Among 10 crystals that contain lithium, we look for one with a band gap of 3.3 eV, to within 0.2 eV. Each candidate is calculated in turn, with PBE0@PBE in GPAW. Before these calculations, the crystal structures were relaxed with a different method, PBE.

Here are the candidates with their known mean atomic mass:

```
candidate        structure  mean atomic mass (u)
LiBiO3                 R-3                    53
Li3Sb             P6_3/mmc                    36
NaLiS         half-Heusler                    21
LiHf2AlO6             Pmm2                    49
LiAlO2                R-3m                    16
NaLiSi2Ge2N6            Cm                    26
LiAg3Br2Cl2           P4mm                    70
NaLi2AgS2            P-4m2                    35
NaLiNbSbS6              R3                    44
LiCl              wurtzite                    21
```

Among crystals that contain lithium, a higher mean atomic mass mostly goes with a smaller band gap, according to earlier results. That helps us pick the next candidate.

Starting with LiAg3Br2Cl2, we get 2.9 eV. The value is too low. Going to a lower mean atomic mass, the next candidate is LiBiO3 at 53 u, giving 3.1 eV. That matches 3.3 eV within the tolerance, so this crystal is our answer.